Selecting a crystal by its minimum direct gap from among crystals that contain gallium

Which of 11 crystals that contain gallium has a minimum direct gap of 1.729 eV, within 0.100 eV? The minimum direct gap is calculated for one candidate at a time, with PBEsol in Quantum ESPRESSO. For each candidate, the volume per atom has already been calculated. These values are collected in the following table.

| candidate | structure | volume per atom (Å³) |
|---|---|---|
| La2AlGaO6 | P4/mmm | 11.2 |
| Al2GaN3 | P4/nmm | 8.7 |
| Ga2O3 | Pbcn | 9.5 |
| GaHO2 | Pnma | 8.1 |
| HfGaAu | half-Heusler | 19.8 |
| GaCl3 | R-3c | 20.8 |
| Ga3SbP2 | I-4m2 | 22.6 |
| GaInO3 | P6_3/mmc | 11.5 |
| YGa2N3 | Immm | 11.2 |
| GaTlSe2 | I4/mcm | 25.3 |
| GaP | wurtzite | 20.1 |

For crystals that contain gallium, earlier results indicate that a larger volume per atom mostly goes with a smaller minimum direct gap, and the choice of candidates is guided by this.

For GaP, taken first, the result is 1.296 eV. Since the value lies below the target, HfGaAu follows, with its smaller volume per atom of 19.8 Å³. It yields 0.866 eV. This departs from the rule of thumb: HfGaAu lies further from the target. The volume per atom is thus not the only factor, and the search proceeds. Since the value lies below the target, GaInO3 follows, with its smaller volume per atom of 11.5 Å³. It yields 1.775 eV. The result falls within the tolerance, and the search among the crystals stops here after three runs.